# Pressure as a control on the volume per atom of KNbSe3 (R3m)

This search looks for the pressure that brings the volume per atom of KNbSe3 (R3m) to 27.1 Å³ within 0.1 Å³. All runs use PBE in VASP. Runs are possible at 0, 1.5, 3 and 4.5 GPa only, so the answer has to be one of these settings.

Starting at 0 GPa, the calculation gives 28.1 Å³. With the value too high, the choice of the next setting follows from the fact that pressure lowers the volume per atom. It is 1.5 GPa, with a result of 27.1 Å³. That result lies close enough to 27.1 Å³, so no further run is needed.